# The strain along [001] under uniaxial stress needed for a target mean nearest-neighbour distance in Ni4SiGe3 (Pmn2_1)

We want the strain along [001] under uniaxial stress at which Ni4SiGe3 (Pmn2_1) has a mean nearest-neighbour distance of 2.2731 Å, to within 0.0002 Å. To find it we run LDA in CP2K at several settings. Runs are possible only at -3, -1.5, 0, +1.5 and +3 %.

At 0 % the result is 2.2748 Å.

The current result is too high. It helps to recall that stretching a crystal usually moves its atoms apart. Following that, we moved to -3 %, with a result of 2.2726 Å.

With the target bracketed by the runs at -3 % and 0 %, -1.5 % is the natural next choice. It gives 2.2732 Å.

This is close enough to the target of 2.2731 Å, and the search stops after three runs.

If we interpolate between the runs, the setting for exactly 2.2731 Å comes out near -1.75 %.

To keep the record complete, every run described above appears in the table below, earliest first.

```
strain (%),mean nearest-neighbour distance (Å)
0,2.2748
-3,2.2726
-1.5,2.2732
```